The aim was to find the isotropic strain at which the volume per atom of HfSi2 (Cmcm) reached 15.39 Å³, within 0.20 Å³. This was determined by calculations with PBEsol in the unnamed code. At no setting other than -2.96, -1.21, 0 and +4.33 % was a run possible.

The run at 0 % came first and gave 15.87 Å³.

The result up to this point was too high. Because a stretched lattice has more volume per atom, the setting was changed to −1.21 %. This gave 15.30 Å³.

This met the tolerance, and the search stopped after two runs.